### Steering the volume per atom of BN (zinc blende) with the strain along [110] under uniaxial stress

The volume per atom of BN (zinc blende) should come to 6.069 Å³, within 0.010 Å³. The question is which strain along [110] under uniaxial stress achieves this, and TPSS calculations in VASP 6.6.1 settle it. The calculations could be run only at -2.4, -1.2, 0, +1.2 and +2.4 %.

The search begins at 0 %, which gives 5.955 Å³.

The value stands too low at this point. Because stretching a crystal usually gives it more volume, the right move is clear. The search goes to +1.2 %. There it finds 6.012 Å³.

Drawing a straight line through the last two results points to about +2.4 %. The closest setting we can use is +2.4 %. It gives 6.067 Å³.

This result is close enough to the target of 6.069 Å³. The search is over after three runs.